Target: a mean nearest-neighbour distance of 2.666 Å for CuIrMo2 (Pmm2), within 0.001 Å, set by pressure. Runs use PBEsol in VASP. Runs can be performed at 0, 2, 4, 6 and 8 GPa and at no other setting.

First run: 2 GPa, with 2.673 Å.

Because pressure usually brings the atoms closer together, a value that is too high calls for a move to 4 GPa. That setting gives 2.667 Å.

The target 2.666 Å is met within the tolerance, which ends the search after two runs.